The aim is to find the strain along [001] under uniaxial stress giving MgZn3Cd2O6 (Cm) a volume per atom of 13.87 Å³, accurate to 0.01 Å³. Each run is a MACE-MPA-0 calculation in MACE. The set of possible runs is fixed: -3, -1.5, 0, +1.5 and +3 %.

A first calculation at 0 % yields 13.79 Å³.

As stretching a crystal usually gives it more volume, and the result so far is too low, +3 % is tried next. It yields 13.87 Å³.

The result lies within the tolerance, which ends the search after two runs.